Screening of crystals that contain gallium for a chosen minimum direct gap

The aim is to identify, among 9 crystals that contain gallium, one with a minimum direct gap of 3.953 eV (within 0.060 eV), calculating candidates one after another with PBE0 in VASP 6.6.1. The geometries used here come from an earlier relaxation with PBEsol.

Below, the candidates are listed together with their mean atomic mass, which is known beforehand.

```json
[
  {"candidate": "GaInAsP", "structure": "R3m", "mean atomic mass (u)": 73},
  {"candidate": "Al2GaIn2As5", "structure": "R3m", "mean atomic mass (u)": 73},
  {"candidate": "Ga2InB2P5", "structure": "I-4m2", "mean atomic mass (u)": 43},
  {"candidate": "Sc2GaN3", "structure": "P-3m1", "mean atomic mass (u)": 34},
  {"candidate": "AlGaBi2", "structure": "P-4m2", "mean atomic mass (u)": 129},
  {"candidate": "Ga5InAs4P2", "structure": "Pm", "mean atomic mass (u)": 69},
  {"candidate": "Ga5InN6", "structure": "P4/mmm", "mean atomic mass (u)": 46},
  {"candidate": "Ga5CuSe8", "structure": "P-42m", "mean atomic mass (u)": 75},
  {"candidate": "AlGaCu2Te4", "structure": "I-4", "mean atomic mass (u)": 92}
]
```

For crystals that contain gallium, earlier results indicate that the minimum direct gap is mostly smaller where the mean atomic mass is higher. This relation was used to choose candidates.

The first candidate is GaInAsP, with a calculated minimum direct gap of 1.308 eV. Below target. Next is Ga2InB2P5, chosen for its lower mean atomic mass (43 u), with the result 1.890 eV. Since the value falls short, a candidate with a lower mean atomic mass comes next. That is Sc2GaN3 (34 u), which gives 3.935 eV. Because this result lies within the tolerance, this crystal is the one sought, identified after three runs.